A crystal with a maximum zone-centre phonon frequency without LO shift of 752.2 cm⁻¹, within 20.0 cm⁻¹, was searched for among 14 crystals of space group R3m. To this end, the maximum zone-centre phonon frequency without LO shift was computed with GPAW, using PBE, for one candidate at a time.

Earlier calculations provide the mean nearest-neighbour distance for every candidate. These values are given below.

```
candidate  mean nearest-neighbour distance (Å)
GaInBiAs                                 2.618
ZnGeN2                                   1.898
Na2Li2SeS                                2.708
GeSnSe2                                  2.798
HfSiC2                                   1.981
Hg2TeSe                                  2.755
CsLiBrCl                                 2.993
AlSbAs2                                  2.547
In2CS                                    2.295
NaAgBrCl                                 2.850
MgZnO2                                   1.991
AlInAs2                                  2.527
Zn2TeSe                                  2.531
Cd2TeSe                                  2.723
```

Candidates were selected with the help of earlier results for crystals of space group R3m, which show that a larger mean nearest-neighbour distance mostly coincides with a lower maximum zone-centre phonon frequency without LO shift.

1. Initially, AlInAs2 was calculated, and its maximum zone-centre phonon frequency without LO shift was found to be 339.8 cm⁻¹.
2. The result lay below the target. Accordingly, a candidate with a smaller mean nearest-neighbour distance was selected, namely ZnGeN2 (1.898 Å), which gave 760.0 cm⁻¹.

This crystal is therefore the one that was sought, and the search was ended.